# Finding the pressure at which ScAl2BiO6 (I-42m) reaches a target lattice parameter a

For ScAl2BiO6 (I-42m), a lattice parameter a of 5.012 Å is wanted, within 0.007 Å. The pressure that gives it is found from PET-OMAD-S+D3(BJ) calculations in UPET 0.3.1. Only the settings 0, 4, 8 and 16 GPa are available for runs.

A first run at 0 GPa gives 5.149 Å.

8 GPa is chosen next. The reason is that the current value is too high and pressure usually shortens the lattice parameters. The run at 8 GPa gives 5.076 Å.

The target is placed at about 15.0 GPa by a straight line through the last two runs. The run at 16 GPa, the nearest setting, gives 5.015 Å.

The result is close enough to 5.012 Å, and the search is complete.